This section concerns the strain along a shortest lattice vector under uniaxial stress needed for the mean nearest-neighbour distance of GeS (single layer) to reach 2.4170 Å, within a tolerance of 0.0007 Å. I ran PBE calculations in VASP 6.6.1 at successive settings. Calculations can be carried out only at the following settings: -1.5, -0.75, 0, +0.75 and +1.5 %.

The first run, at 0 %, gave 2.4241 Å. With the result above the target and no direction yet known, I tried +1.5 % next, which gave 2.4168 Å. This lies within the tolerance around the target of 2.4170 Å, so I ended the search after two runs. If I interpolate between the runs, I obtain about +1.459 % as the setting giving exactly 2.4170 Å.